### Crystals that contain indium with a given minimum direct gap

The search seeks, among 16 crystals that contain indium, one with a minimum direct gap of 1.76 eV to within 0.10 eV, calculating each candidate in turn with LDA in CP2K. Structures had previously been relaxed with r2SCAN. The candidates, with their known mean atomic mass:

| candidate | structure | mean atomic mass (u) |
|---|---|---|
| In6AsP5 | C222 | 76.56 |
| Al3In3Sb5As | Pmm2 | 92.43 |
| Ga3In2B3N8 | Pm | 36.46 |
| Al5InP6 | C222 | 36.30 |
| ScIn5N6 | P3m1 | 58.59 |
| MgZnIn4O8 | F-43m | 48.35 |
| GaInF6 | R-3 | 37.32 |
| Sc4InN5 | R-3m | 36.47 |
| Al3Ga3In2N8 | Pm | 39.49 |
| Ga5InN6 | P3m1 | 45.62 |
| YSc2InN4 | Cmmm | 43.71 |
| ScAl2InN4 | P3m1 | 33.72 |
| Al3Ga2In3N8 | Pm | 42.31 |
| ScInO3 | R-3 | 41.55 |
| ScGaIn2N4 | C2/m | 50.04 |
| Ga2InP3 | Cmc2_1 | 57.86 |

For crystals that contain indium, earlier results indicate that the minimum direct gap mostly falls as the mean atomic mass rises: a higher mean atomic mass usually means a smaller minimum direct gap. This informs the selection.

Al3Ga3In2N8 is taken first and gives 1.13 eV. Too low, so the search turns to a lower mean atomic mass, choosing ScAl2InN4 (33.72 u), which gives 1.76 eV. This crystal is therefore the one sought, and the search ends.